Search over biaxial strain in the (0001) plane for a target volume per atom of HfNb4C3 (P6_3/mmc)

This search looks for the biaxial strain in the (0001) plane at which HfNb4C3 (P6_3/mmc) reaches a volume per atom of 12.98 Å³, within 0.05 Å³. I ran the calculations with PET-OMAD-S in UPET 0.3.1. Only the settings -3, -1.5, 0, +1.5 and +3 % are open to me for calculations.

Starting point: 0 %, result 13.47 Å³.
The value so far is too high. Since stretching a crystal usually gives it more volume, I moved to -1.5 %, which gave 13.23 Å³.
The linear estimate from the two latest runs is -3.1 %. Taking the nearest setting, -3 %, I obtained 12.98 Å³.
The result lies within the tolerance of the target, so no further runs are needed.